Picking a candidate from crystals of two elements with a given density

To find which of 10 crystals of two elements has a density of 5.51 g/cm³ within 0.50 g/cm³, I calculated the density for one candidate at a time with LDA in SIESTA 5.4.2.

For each candidate the mean atomic mass is already available:

```
candidate           mean atomic mass (u)
Mg3Sn (Cu3Au type)                 47.91
BS (P-3m1)                         21.44
WN (WC type)                       98.92
Ta2N (P-31m)                      125.30
SiSe2 (P6_3/mmc)                   62.01
ZnO (P4_2/mnm)                     40.69
PtIr (R-3m)                       193.65
ZrCl (R-3m)                        63.34
SnS2 (CdI2 type)                   60.94
HgTe (zinc blende)                164.09
```

Among crystals of two elements, a higher mean atomic mass has mostly gone together with a higher density in earlier results, and we can use that to pick candidates.

First up is WN, with a density of 16.53 g/cm³. To bring the value down, the next candidate needs a lower mean atomic mass. That is ZnO, with 40.69 u, which gives 5.69 g/cm³. So this crystal is the one, found after two runs.